Matching a target density of states at the Fermi level among crystals of space group P4/mmm

Using PBE in CP2K 2026.2, we calculate the density of states at the Fermi level of 12 crystals of space group P4/mmm one after another until one reaches 0.30 states/eV per atom within 0.02 states/eV per atom. The structures come from a prior relaxation with PBEsol. The table collects the mean atomic mass of the candidates, which we know before starting.

| candidate | mean atomic mass (u) |
|---|---|
| VPb2SbO6 | 68 |
| Pb2BiPO6 | 75 |
| Pb2BiAsO6 | 79 |
| ZrVC2 | 42 |
| BaSrNb2O6 | 51 |
| SrZr3O6 | 46 |
| ZrNbCN | 53 |
| VPb2AsO6 | 64 |
| Ba2FeHgS4 | 82 |
| NbPb2BiO6 | 81 |
| SrHf3O6 | 72 |
| VPb2BiO6 | 77 |

We rely on earlier results for crystals of space group P4/mmm, in which a higher mean atomic mass mostly accompanies a lower density of states at the Fermi level, to select among the candidates.

We start with SrZr3O6, whose density of states at the Fermi level comes out at 0.57 states/eV per atom. Since the result is too high, the next candidate has a higher mean atomic mass. For SrHf3O6 (72 u), we obtain 0.55 states/eV per atom. This is too high, so we turn to a crystal with a higher mean atomic mass: Ba2FeHgS4, with 82 u, gives 0.31 states/eV per atom. The result identifies this crystal as the one sought.